Crystals of space group Pmm2 that contain phosphorus: looking for a chosen volume per atom

The aim is a crystal with a volume per atom of 27.4 Å³, within 0.3 Å³, chosen from 8 crystals of space group Pmm2 that contain phosphorus. Candidates are calculated one by one with PBE+D3 in CP2K. The following table gives the mean atomic mass of the candidates, which is known beforehand.

| candidate | mean atomic mass (u) |
|---|---|
| AlBSbP | 48 |
| LuGaAsP | 88 |
| AlGaIn2As3P | 73 |
| Al2In4As3P3 | 69 |
| In6As4PN | 86 |
| In4B4As3P5 | 55 |
| GaIn5Bi5P | 143 |
| AlGaIn2P4 | 56 |

For crystals of space group Pmm2 that contain phosphorus, I know from earlier results that the volume per atom mostly rises with the mean atomic mass. Where I need a larger volume per atom, I pick a candidate whose mean atomic mass is higher.

1. To begin, I calculate In4B4As3P5 and obtain a volume per atom of 18.8 Å³.
2. That is too low, so I turn to a crystal with a higher mean atomic mass: LuGaAsP, at 88 u. It gives 26.1 Å³.
3. The result is too low. The next candidate should have a higher mean atomic mass, so I take GaIn5Bi5P, with 143 u, and obtain 29.2 Å³.

This is where the search ends without a match. The rule and the results both point to a mean atomic mass between 88 u and 143 u, and no untried candidate has one there. The nearest result belongs to LuGaAsP, at 26.1 Å³.